Looking through indium-doped crystals that contain oxygen for a given change in volume per atom

Among 9 indium-doped crystals that contain oxygen, which one reaches a change in volume per atom of 2.062 % within 0.300 %? The change in volume per atom is calculated for a single candidate at a time, using MACE-MPA-0 in MACE 0.3.16. Before starting, we gather the distances to the site's neighbours of the candidates from earlier calculations, as shown in the table below.

| candidate | crystal structure | defect | mean distance to neighbours (Å) |
|---|---|---|---|
| LaTaSi2O8 | I-4m2 | In-doped, cell of 36 atoms | 2.117 |
| ZnCdSiO4 | I2_12_12_1 | In-doped, cell of 28 atoms | 2.064 |
| TiZnO3 | R-3 | In-doped, cell of 40 atoms | 2.184 |
| SrCaTi2O6 | I-42m | In-doped, cell of 40 atoms | 2.124 |
| MgZnSi2O6 | R3 | In-doped, cell of 40 atoms | 2.130 |
| GePbB2O6 | R-3 | In-doped, cell of 40 atoms | 2.384 |
| SiPbB2O6 | R-3 | In-doped, cell of 40 atoms | 2.468 |
| MgGa2O4 | Imma | In-doped, cell of 28 atoms | 2.160 |
| MgMoO4 | C2/m | In-doped, cell of 24 atoms | 2.181 |

Earlier results for indium-doped crystals that contain oxygen show that those with a larger distance to the site's neighbours mostly have a smaller change in volume per atom, and we use this to guide the choice. For the first candidate, In-doped GePbB2O6, the calculation gives −3.188 %. That is too low, so next comes a crystal with a smaller distance to the site's neighbours: In-doped MgMoO4, whose distance to the site's neighbours is 2.181 Å. It gives 3.220 %. The straight line through the last two results meets the target at a distance to the site's neighbours of about 2.218 Å, so In-doped TiZnO3, with 2.184 Å, comes next. It gives 1.169 %. No untried candidate has a distance to the site's neighbours between 2.181 Å and 2.184 Å, which is where the results so far and the search rule place the wanted crystal. The search therefore closes here, after three runs, with In-doped TiZnO3's 1.169 % as the closest result.